Goal: find the biaxial strain in the (001) plane at which the density of ZrHfTa2NbC5 (Imm2) reaches 10.974 g/cm³, within 0.050 g/cm³. Calculated with PET-OMAD-S in UPET. We can compute at -3, -1.5, 0, +1.5 and +3 % and at no other settings.

First run at -3 %: 11.803 g/cm³. So far the value is too high. We know that stretching a crystal usually lowers its density. That points to 0 %, which gives 11.333 g/cm³.

Closer, still short. Further to +3 %. Result: 10.883 g/cm³. Bracketed between 0 % and +3 %. At +1.5 %: 11.110 g/cm³. None of the settings gives a result within the tolerance. The target, 10.974 g/cm³, lies between the results of the neighbours +1.5 % and +3 %. +3 % is nearest, with 10.883 g/cm³. A straight line between them gives about +2.4 % at the target.

Table of runs, in order:

```
strain (%),density (g/cm³)
-3,11.803
0,11.333
3,10.883
1.5,11.110
```